# Search for a specified degree of spin polarisation near the Fermi level in crystals that contain niobium

Which of 10 crystals that contain niobium has a degree of spin polarisation near the Fermi level of 83 %, within 2 %? We answer this by calculating the degree of spin polarisation near the Fermi level of one candidate after another with PBE in SIESTA. The calculations start from structures previously relaxed with PBEsol. The candidates and their known mean atomic mass are as follows.

| candidate | structure | mean atomic mass (u) |
|---|---|---|
| NbMnB | Fmmm | 52.9 |
| NbVO4 | Cmmm | 34.6 |
| Ba2NbFeO6 | P4/mmm | 51.9 |
| Hf2Nb2CrC5 | R3m | 65.5 |
| Sr2NbRuO6 | I4/m | 46.5 |
| NbMnSi2Pb2 | C2/m | 103.1 |
| NbMnC | I-4m2 | 53.3 |
| Nb3CrN4 | C2/m | 48.3 |
| Nb2FePt3 | R-3m | 137.8 |
| NbMnP2 | P-3m1 | 52.4 |

The choice of candidates follows a trend from earlier results for crystals that contain niobium: a higher mean atomic mass mostly comes with a lower degree of spin polarisation near the Fermi level.

1. The first candidate is NbMnP2, with a calculated degree of spin polarisation near the Fermi level of 8 %.
2. To raise the result, we select NbVO4, with a lower mean atomic mass of 34.6 u. Its value is 83 %.

This matches the target of 83 %, so the search ends with this crystal.